The aim is to find, among 11 films with (001) faces, a crystal whose net spin moment per atom equals 1.56 μB to within 0.05 μB. Candidates are evaluated successively by PBE calculations with Quantum ESPRESSO. Previously calculated values of the mean nearest-neighbour distance are available for all candidates and are reported in the table that follows.

| candidate | crystal structure | film | mean nearest-neighbour distance (Å) |
|---|---|---|---|
| FeReMo(001) | – | 13 Å, Re at the surface | 2.57 |
| Nb2V3O10(001) | – | 7 Å, Nb at the surface | 1.90 |
| FeCo2Ni2Ru(001) | – | 12 Å, Ru at the surface | 2.45 |
| MnP(001) | – | 9 Å, P at the surface | 2.27 |
| Ba2RuO4(001) | I4/mmm | 6.8 Å | 2.25 |
| VO2(001) | P4_2/mnm | 5.7 Å | 1.78 |
| Mg2MnB6(001) | C2/m | 6.2 Å | 1.88 |
| Co5Ru(001) | P2/m | 6.2 Å | 2.50 |
| Ti2V3O10(001) | – | 7 Å, Ti at the surface | 1.85 |
| MnS(001) | rock salt | 15.3 Å | 2.52 |
| MnS2(001) | Pa-3 | 5.5 Å | 2.24 |

The choice of the next candidate is informed by earlier results for films with (001) faces, in which the net spin moment per atom tends to be larger where the mean nearest-neighbour distance is larger. We begin with Nb2V3O10(001), for which the net spin moment per atom comes out as 0.20 μB. The value lies below the target. The next candidate, Co5Ru(001), has a larger mean nearest-neighbour distance of 2.50 Å and gives 1.57 μB. With this result, the desired crystal has been found after two runs in total.